The target was a linear thermal expansion coefficient at 300 K of 6.5 ×10⁻⁶/K, within 0.4 ×10⁻⁶/K. The candidates were 13 crystals of two elements. I calculated one at a time, with PBEsol in VASP.

Here is the Debye temperature of each candidate from earlier calculations.

| candidate | elastic Debye temperature (K) |
|---|---|
| GeS2 (I-42d) | 241.6 |
| CaHg2 (P6/mmm) | 164.9 |
| V3Au (Pm-3n) | 375.3 |
| TiOs (CsCl type) | 439.1 |
| BeO (P4_2/mnm) | 1139.9 |
| Nb3Ir (Pm-3n) | 397.3 |
| MgPd3 (Cu3Au type) | 305.1 |
| Si3Sn (P3m1) | 389.4 |
| MgS (rock salt) | 575.3 |
| Al3Pt (P-6m2) | 272.6 |
| ScS (rock salt) | 509.0 |
| BeTe (wurtzite) | 329.8 |
| MoP (NiAs type) | 623.5 |

For crystals of two elements, earlier results show a clear trend. A higher Debye temperature usually means a smaller linear thermal expansion coefficient at 300 K. So I picked candidates with that in mind.

1. First up was ScS. The result was 12.2 ×10⁻⁶/K.
2. The value was too high, so the next candidate needed a higher Debye temperature. MoP has 623.5 K. Its result was 6.4 ×10⁻⁶/K.

That matches 6.5 ×10⁻⁶/K within the tolerance. This is the one. It took two runs.